The task is to find, among 13 crystals that contain aluminium, a crystal whose density is 2.9 g/cm³, to within 0.2 g/cm³. Each candidate is calculated in turn with vdW-DF-C09 in SIESTA. The table below gives the known mean atomic mass of each candidate.

| candidate | mean atomic mass (u) |
|---|---|
| Al2O3 (P3_121) | 20.39 |
| TiAlNi2 (Heusler) | 48.06 |
| La2Al4Ni3Ag3 (Amm2) | 73.79 |
| Al2Cu (I4/mcm) | 39.17 |
| AlN (wurtzite) | 20.49 |
| Ca3LaTaAl3O12 (Amm2) | 35.65 |
| Nb3AlNiMo3 (Pmm2) | 81.53 |
| TiAlNi6 (Pmm2) | 53.38 |
| AlGaO3 (Cm) | 28.94 |
| Al5As2P3 (R3m) | 37.77 |
| Al4CuRh (Cmmm) | 45.73 |
| AlN (zinc blende) | 20.49 |
| TaAl3 (I4/mmm) | 65.47 |

Earlier results for crystals that contain aluminium show that those with a higher mean atomic mass mostly have a higher density, and this guides the choice of candidates.

For the first candidate, Ca3LaTaAl3O12, the density is 5.4 g/cm³. This is above the target. A lower mean atomic mass should help. Al2O3 has a mean atomic mass of 20.39 u, and its result is 2.9 g/cm³. With this result the search ends: this crystal is the one that was looked for.